The task is to find the biaxial strain in the (111) plane at which LiZnP (half-Heusler) has a band gap of 1.98 eV, give or take 0.01 eV. We use mBJ in VASP and try one setting after another. Before these calculations, the crystal structures had already been relaxed with a different method, r2SCAN. Only -3, -2, -1 and 0 % are available as settings for the runs, and any answer must be chosen from among them.

At −3 %, the starting point of the search, the result is 1.82 eV.
Since the first run sat at the edge of the available settings and its value was too low, all remaining candidates lie on one side. Of these, −2 % comes next, and it gives 1.90 eV.
If we draw a straight line through the two most recent results, it meets the target near −1.0 %. We therefore run at −1 %, the closest available setting, and get 1.98 eV.
This is close enough to 1.98 eV to count as a match, so no further runs are needed. In total we made three runs.